The question here is what pressure brings the lattice parameter a of CsLaMoO5 (P4/nmm) to 5.7854 Å, within 0.0080 Å. Runs with PBE in SIESTA are used to find it. The data set contains runs for 0, 3, 6 and 9 GPa, and for no other settings.

The first run, at 0 GPa, gives 5.9483 Å. The current value is too high, and pressure usually shortens the lattice parameters. The search therefore moves to 6 GPa, which gives 5.8370 Å. A linear estimate from the last two runs gives about 8.8 GPa. The next run is therefore at 9 GPa, the nearest available setting, and the result is 5.7909 Å. This is within the tolerance, and the search ends after three runs.